Which of 10 crystals that contain nitrogen has a volume per atom of 14.57 Å³, to within 0.20 Å³, is determined by calculating one candidate after another with SevenNet-l3i5+D3(BJ) in SevenNet. The candidates are listed below together with their mean atomic masses, which are known in advance.

| candidate | mean atomic mass (u) |
|---|---|
| Al2GaInN4 (P-42m) | 36.8 |
| In5SbP2N2 (R3m) | 78.6 |
| AlIn3N4 (P3m1) | 53.4 |
| MgGeN2 (P3m1) | 31.2 |
| La2Y2N3F3 (Pm) | 55.5 |
| SiC2N4 (Pm) | 15.4 |
| LiMgN (P4_2/mmc) | 15.1 |
| GaIn3N4 (P-43m) | 58.8 |
| NbNO (C2/m) | 41.0 |
| Y2AlInN4 (P-4m2) | 47.0 |

Candidates were chosen with reference to earlier results for crystals that contain nitrogen, which show that a higher mean atomic mass mostly goes with a larger volume per atom.

The search is started with Al2GaInN4, which gives 11.84 Å³.

This result is too low, so a crystal with a higher mean atomic mass is taken next: AlIn3N4, with a mean atomic mass of 53.4 u. It gives 14.39 Å³.

As this value lies within the tolerance of the target, the search among the crystals was concluded with this candidate.